This page records a search for the biaxial strain in the (100) plane that brings the density of AlGaIn2O6 (Cm) to 5.79 g/cm³ (tolerance 0.02 g/cm³), using PBEsol as implemented in VASP. Results can be obtained at 0, +1.5, +3 and +4.5 %, but not at intermediate or further settings.

Starting at 0 %, the calculation returns 6.18 g/cm³.

So far the value is too high. It is known that stretching a crystal usually lowers its density. The search therefore continues with +3 %, and the result is 5.98 g/cm³.

Moving in the same direction, the search continues at +4.5 %, as the previous step fell short. The result is 5.79 g/cm³.

This value meets the target within the tolerance, and the search is therefore complete.